We search for the number of layers that brings the band gap of MoSeS (P-3m1) to 0.336 eV ± 0.010 eV, using vdW-DF-cx in SIESTA. Before these calculations, the structures were relaxed with r2SCAN+D3(BJ). No settings other than 1, 2, 3 and 5 layers can be run.

The search begins at 1 layer, with a result of 1.494 eV. Since the first run, at the extreme setting, came out too high, the search can only move in one direction. 3 layers comes next and gives 0.336 eV. That matches the target of 0.336 eV within the tolerance, and the search stops here.